Finding the share of Ga replaced by Al that gives Ga3In3AsP5 (Cm) its wanted volume per atom

This search asks at which share of Ga replaced by Al Ga3In3AsP5 (Cm) reaches a volume per atom of 23.067 Å³, within 0.005 Å³. UPET with PET-OMAD-S supplies the values. Only the settings 0, 33.3, 66.7, 83.3 and 100 % are available for a run, and the search stays within them.

The search begins at 100 %, which gives 23.158 Å³. The search starts at the end of the available range, but the value there is too high. As a result, every remaining candidate lies on one side, and 83.3 % comes next. It yields 23.142 Å³. Drawing a straight line through the last two results, we expect the target at about 5 %. The closest setting we can use is 0 %, which yields 23.064 Å³. That is close enough to the target of 23.067 Å³, and the search ends here.

The next table sums up the runs in the order in which the text describes them.

| share replaced (%) | volume per atom (Å³) |
|---|---|
| 100 | 23.158 |
| 83.3 | 23.142 |
| 0 | 23.064 |